## Biaxial strain in the (0001) plane needed for a given maximum zone-centre phonon frequency without LO shift in Ga2TeSe (P6_3mc)

Runs with PET-MAD-S 1.6+D3(BJ) in UPET are used to find the biaxial strain in the (0001) plane at which Ga2TeSe (P6_3mc) reaches a maximum zone-centre phonon frequency without LO shift of 292 cm⁻¹. A deviation of up to 1 cm⁻¹ is accepted. The settings available for runs are -3, -1.5, 0, +1.5 and +3 %, and no others.

The first run, at -3 %, gives 307 cm⁻¹. The first run at an extreme setting gave a value that was too high. This leaves settings on one side only. We therefore try 0 %. The result is 296 cm⁻¹. Drawing a straight line through the last two results gives about +1.1 %. The nearest setting we can use is +1.5 %. There the value is 292 cm⁻¹. This is within the tolerance of the target, 292 cm⁻¹. The search ends here, after three runs.